# Finding the pressure at which ScNbO4 (P-4m2) reaches a given lattice parameter c

To find the pressure that gives ScNbO4 (P-4m2) a lattice parameter c of 5.1070 Å within 0.0060 Å, I ran PBEsol calculations in GPAW. Settings other than 0, 3, 6 and 9 GPa cannot be run.

Run one, at 9 GPa: 5.0381 Å. The value so far is too low. Since pressure usually shortens the lattice parameters, the next run was 6 GPa, which gave 5.0719 Å. The last two runs give a linear estimate of about 2.9 GPa. The next run is at 3 GPa, the nearest setting, and gives 5.1092 Å. That is close enough to 5.1070 Å, so no further runs are needed.

The table lists every run from the steps above, in order.

```
pressure (GPa),c (Å)
9,5.0381
6,5.0719
3,5.1092
```